Which of 14 crystals that contain arsenic has a Debye temperature of 429.23 K, within 10.00 K? Debye temperature is calculated one candidate at a time with PBE in Quantum ESPRESSO 7.5.

Earlier calculations give the mean nearest-neighbour distance of each candidate:

```
candidate     structure  mean nearest-neighbour distance (Å)
LiBeAs           P4/nmm                                 2.44
NaBeAs     half-Heusler                                 2.54
Al3SbAsP           P3m1                                 2.47
Al3BAs2P2          Pmm2                                 2.30
AlAs        zinc blende                                 2.48
Ga3As2P            P3m1                                 2.43
Al2BiAs           P-4m2                                 2.59
In3As2P           I-4m2                                 2.64
Al4SbAsP2           R3m                                 2.44
InAs          rock salt                                 2.87
Al5As3P2            R3m                                 2.42
K4Ag2AsP           Amm2                                 2.95
GaAlAs2            P3m1                                 2.48
B6Sb3AsP2          P31m                                 2.06
```

Among crystals that contain arsenic, a larger mean nearest-neighbour distance has mostly gone with a lower Debye temperature in earlier results. The choice follows this. Run 1 is AlAs, with Debye temperature at 384.09 K. That is too low, so the next candidate has a smaller mean nearest-neighbour distance: Al5As3P2, with 2.42 Å. It gives 433.67 K. That meets the target. The search ends with this crystal after two runs.